Runs with HSE06@PBE in GPAW 26.7.0 are to find the strain along [100] under uniaxial stress at which the band gap of K2BiPCO7 (P2_1/m) is 5.39 eV, within 0.01 eV. Structures were relaxed beforehand with PBEsol. Only 0, +1.5, +3 and +4.5 % are available as settings.

The first setting, 0 %, gives 5.32 eV.

Since the first run already sat at an end of the range and came out too low, the search can only move the other way. +3 % gives 5.38 eV.

That meets the target of 5.39 eV within tolerance after two runs. Search complete.